**Adjustment of biaxial strain in the (001) plane toward a set density for BaZr2PbO6 (Amm2)**

At which biaxial strain in the (001) plane does the density of BaZr2PbO6 (Amm2) come to 6.851 g/cm³, within 0.020 g/cm³? This was answered with PET-OMat-S calculations in UPET 0.3.1. Runs were possible only at -2.4, -1.2, 0, +1.2 and +2.4 %.

The search started at -1.2 %, which gave 6.919 g/cm³.
The last value came out too high. As stretching a crystal usually lowers its density, the appropriate side was clear, and +1.2 % produced 6.751 g/cm³.
A straight line through the last two runs reached the target at about -0.2 %. The nearest available setting, 0 %, gave 6.846 g/cm³.
This was within the tolerance, and the search for 6.851 g/cm³ ended after three runs.